The question is which biaxial strain in the (001) plane gives Sr2TiMnO6 (P4/mmm) a volume per atom of 12.242 Å³, allowing 0.030 Å³. It is settled by SevenNet-l3i5 calculations in SevenNet. Runs exist for -1.6, -0.8, 0, +0.8 and +1.6 % only.

A first calculation at +0.8 % returns 12.103 Å³.

At this point the value is too low. From physics, stretching a crystal usually gives it more volume, so +1.6 % comes next, with a result of 12.241 Å³.

The search is complete after two runs, since the result lies within the tolerance.